At which biaxial strain in the (0001) plane does the volume per atom of ZrRuN2 (R-3m) reach 10.626 Å³, within 0.030 Å³? We answer this with PBE calculations in Quantum ESPRESSO. We can only run the calculations at -2, -1, 0, +1 and +2 %.

At 0 %, the first result is 10.676 Å³.

So far the result is too high. We know that stretching a crystal usually gives it more volume, so the next run uses −1 %. It gives 10.548 Å³. The target of 10.626 Å³ lies between the results for −1 % and 0 %, which are neighbouring settings, but neither result is within the tolerance. The closest is 0 %, with 10.676 Å³. A straight line between the two results reaches the target at about −0.4 %.